Which of 12 crystals of three elements has a minimum direct gap of 0.825 eV, within 0.200 eV? This is found by calculations with GLLB-SC in GPAW, one candidate at a time. Relaxation of the structures was done beforehand, with PBEsol.

The candidates are listed below, with their known mean atomic mass.

| candidate | structure | mean atomic mass (u) |
|---|---|---|
| Ga3AlAs4 | P-43m | 66.98 |
| ZrTiO4 | Pc | 33.85 |
| HfSnN2 | Ima2 | 81.30 |
| Li2Zn3Te4 | P-43m | 80.05 |
| ScInO3 | R3c | 41.55 |
| HfSi5N8 | Pm | 30.78 |
| ZrSn3O8 | I-42m | 47.95 |
| Si5SnC6 | P3m1 | 27.60 |
| Sc3AlN4 | P-6m2 | 27.23 |
| LiNbO3 | R-3 | 29.57 |
| MoBi2O6 | Cmce | 67.77 |
| BaZn2P2 | P-3m1 | 66.01 |

Among crystals of three elements, a higher mean atomic mass has mostly been found together with a smaller minimum direct gap. The choice of candidates is guided by this.

The search begins with Ga3AlAs4. It gives 1.478 eV. This is too high. So a crystal with a higher mean atomic mass is taken next: MoBi2O6, with 67.77 u. It gives 0.742 eV. The target of 0.825 eV is met by this crystal. The search stops here.